**Looking through crystals that contain silicon for a given minimum direct gap**

Among 11 crystals that contain silicon, one is sought whose minimum direct gap is 2.12 eV within 0.10 eV. Calculations with WC in FLEUR MaX-R8.1 are run on one candidate after another. The crystal structures were relaxed beforehand with PBEsol. The table below gives the mean atomic mass of each candidate, which is known beforehand.

| candidate | structure | mean atomic mass (u) |
|---|---|---|
| Si3GeC4 | P3m1 | 25.6 |
| Hf3SiO8 | P-4m2 | 57.6 |
| Si9Sn | I-4m2 | 37.1 |
| Mg2SiO4 | spinel | 20.1 |
| SiGe | R-3m | 50.4 |
| SiGeO4 | I-4m2 | 27.5 |
| SiPbO3 | cubic perovskite | 56.7 |
| ZrPdSi | half-Heusler | 75.2 |
| SiGe5N8 | R-3m | 35.9 |
| OsSi | P2_13 | 109.2 |
| VCoSi | half-Heusler | 46.0 |

We can use a trend seen before in crystals that contain silicon: a higher mean atomic mass mostly comes with a smaller minimum direct gap. It points to the next candidate.

The first candidate is Si9Sn. Its minimum direct gap comes out at 0.17 eV. That is too low, so next is a crystal with a lower mean atomic mass. This is Mg2SiO4, at 20.1 u, and it gives 4.96 eV. By a linear estimate, the target needs a mean atomic mass of about 30.2 u. Among the remaining crystals, SiGeO4 is closest at 27.5 u. Its result is 4.12 eV. That is too high, so next is a crystal with a higher mean atomic mass. This is SiGe5N8, at 35.9 u, and it gives 2.12 eV. That matches 2.12 eV within the tolerance, so this is our crystal.